Calculations with PBEsol, done in the unnamed code, are used to find the strain along [100] under uniaxial stress at which the uniaxial stress of GaAl3As4 (Amm2) comes to -3.626 GPa, within a tolerance of 0.300 GPa. For reference, the available settings are -3, -1.5, +1.5 and +3 %, and no others.

A first run is made at -1.5 %. The result is -1.682 GPa. The value so far is too high. Since more stretching needs more tensile stress, the next run moves to -3 %, which gives -3.467 GPa. The value is now close enough to -3.626 GPa, and the search ends after two runs.